Question: which strain along [010] under uniaxial stress brings the mean nearest-neighbour distance of Ti3MoN2 (Imm2) to 1.9969 Å, within 0.0005 Å? Method: LDA in CP2K. The settings that can be computed are -1.5, -0.75, 0, +0.75 and +1.5 %.

Starting at 0 % gives a value of 1.9957 Å.

This falls short of the target. To learn which way the value moves, the next run is at -1.5 %. The result is 2.0011 Å.

Between -1.5 % and 0 % the value crosses the target. -0.75 % is chosen from that interval. The result there is 1.9982 Å.

The search ends without a match. The target of 1.9969 Å falls between the results for the neighbouring settings -0.75 % and 0 %. Neither result is within the tolerance. The best is 0 %, with 1.9957 Å. A straight line between them would reach the target at about -0.36 %.